For Si3N4 (P31c), the biaxial strain in the (0001) plane is to be found at which the effective electron mass equals 1.02 mₑ within 0.03 mₑ. Runs are made with GFN1-xTB in tblite 0.8.0. Structural relaxation was carried out in advance with PBE. No settings other than -3, -1.5, 0, +1.5 and +3 % are available for runs.

Starting at 0 %, the calculation yields 0.85 mₑ. Too low a value is obtained, and with one run alone the direction cannot be judged. A second run at -1.5 % gives 0.93 mₑ. The last two runs, joined by a straight line, put the target at roughly -3.2 %. The run is made at -3 %, the nearest available setting, and gives 1.09 mₑ. A setting that meets the tolerance is not found. The target, 1.02 mₑ, is bracketed by the results for the neighbouring settings -3 % and -1.5 %. The closer of these is -3 %, which gives 1.09 mₑ. An estimate of about -2.3 % for the setting that would reach the target is obtained by linear interpolation.

The calculations referred to above are collected in the table that follows, listed in sequence.

```
strain (%)  electron mass (mₑ)
0                         0.85
-1.5                      0.93
-3                        1.09
```